The question is which strain along [010] under uniaxial stress gives MgSiAs2O8 (Amm2) a density of 4.069 g/cm³, within 0.004 g/cm³. It is answered by calculations with r2SCAN, carried out in VASP 6.6.1. Calculations are available only at the following settings: -2, -1, 0, +1 and +2 %.

At −1 %, the first run yields 4.112 g/cm³.

As the result to date is too high, and because stretching a crystal usually lowers its density, the search moves to 0 %. This gives 4.090 g/cm³.

On a straight line through the two latest runs, the target falls at about +1.0 %. At +1 %, the nearest setting, the value is 4.069 g/cm³.

As this falls within the tolerance, the search is complete.